# Search over biaxial strain in the (111) plane for a target mean nearest-neighbour distance in BeSe (zinc blende)

Using PBEsol in Quantum ESPRESSO 7.5, the biaxial strain in the (111) plane is varied until the mean nearest-neighbour distance of BeSe (zinc blende) lies within 0.0020 Å of 2.2053 Å. Runs are possible at -3, -2, -1 and 0 % only, so the answer has to be one of these settings.

With the setting at 0 %, the first result is 2.2210 Å. So far the result is too high, and because stretching a crystal usually moves its atoms apart, the search moves to -1 %. There the calculation gives 2.2058 Å. This is within the tolerance, and the search ends after two runs.